Setting the electron affinity of PtSe2 (single layer) by strain along the line at right angles to a shortest lattice vector under uniaxial stress

Calculations with PBEsol in ABINIT 10.8.3 are used to locate the strain along the line at right angles to a shortest lattice vector under uniaxial stress at which the electron affinity of PtSe2 (single layer) equals 4.37 eV to within 0.01 eV. Runs are available only at 0, +1, +2 and +4 %.

Run 1 at 0 %: 4.35 eV. A run at one limit of the range gave a value that is too low. The search can only move inward from there. Next comes +2 %, with a result of 4.40 eV. From the last two runs, a straight line places the target at roughly +0.8 %, so the nearest available setting, +1 %, is run next and gives 4.37 eV. This is within the tolerance, and the search ends.